**Crystals of four elements selected by minimum direct gap**

Which of 10 crystals of four elements has a minimum direct gap of 3.01 eV, to within 0.07 eV? The minimum direct gap is obtained candidate by candidate from BLYP calculations in Quantum ESPRESSO. Before these calculations, the structures had been relaxed using r2SCAN. The table below lists the candidates together with their known mean atomic mass.

| candidate | structure | mean atomic mass (u) |
|---|---|---|
| ScTaPb2O6 | P4/mmm | 74 |
| BaHfSi3O9 | P-6c2 | 39 |
| ZrTiPb2O6 | P4mm | 65 |
| AlInCu2O4 | P2/m | 42 |
| La2In2N3F3 | Pm | 61 |
| Ba2ZrTiO6 | Pmm2 | 51 |
| CsGeBr2Cl | Cm | 80 |
| InTlB2O6 | R-3 | 44 |
| Al2Ga2SbAs3 | Pm | 67 |
| ZrHfTi2O8 | Cm | 41 |

The choice of candidates rests on a trend seen in earlier results for crystals of four elements, where a higher mean atomic mass mostly comes with a smaller minimum direct gap.

InTlB2O6 is taken first and gives 2.25 eV.

As the result falls short of the target, the next candidate has a lower mean atomic mass. This is BaHfSi3O9, at 39 u, which gives 5.10 eV.

A straight line through the last two results places the target at a mean atomic mass of about 43 u. Of the remaining candidates, AlInCu2O4 comes closest (42 u) and gives 1.29 eV.

A linear estimate from the last two results puts the target near a mean atomic mass of 41 u. The nearest remaining candidate is ZrHfTi2O8, at 41 u, which yields 3.00 eV.

This crystal is therefore the one sought, and the search ends.